This search looks for the share of Ti replaced by Ta giving BaTiO3 (cubic perovskite) a volume per atom of 13.57 Å³, with a tolerance of 0.05 Å³. Each run is an HSE06 calculation in the unnamed code. For reference, the available settings are 0, 33.3, 66.7 and 100 %, and no others.

First run at 0 %: 12.58 Å³. As the opening run used the end-most setting and the result was too low, the search can only go one way from here. 33.3 % gave 12.98 Å³.

The change was in the right direction but too small, so 66.7 %, further along, is tried next. It gives 13.33 Å³. A straight line through the last two runs reaches the target at about 90 %. The nearest setting available is 100 %, which gives 13.59 Å³. That is near enough to 13.57 Å³. Search finished after four runs.

Summary of the runs, in chronological order:

```
share replaced (%),volume per atom (Å³)
0,12.58
33.3,12.98
66.7,13.33
100,13.59
```